The aim is the shear strain between [1-100] and [11-20] that brings the mean nearest-neighbour distance of NaLuS2 (R-3m) to 2.7418 Å within 0.0010 Å. The calculations use PET-OMat-S in UPET. Calculations are available only at 0, +1.2, +2.4 and +3.6 %.

A first run at +2.4 % returns 2.7346 Å.

This is below the target, and a single run does not show which way to move, so a second run is made at +3.6 %. It gives 2.7267 Å.

Drawing a straight line through the last two results gives about +1.3 % for the target. At +1.2 %, the nearest setting available, the result is 2.7425 Å.

With this, the search for 2.7418 Å is complete after three runs.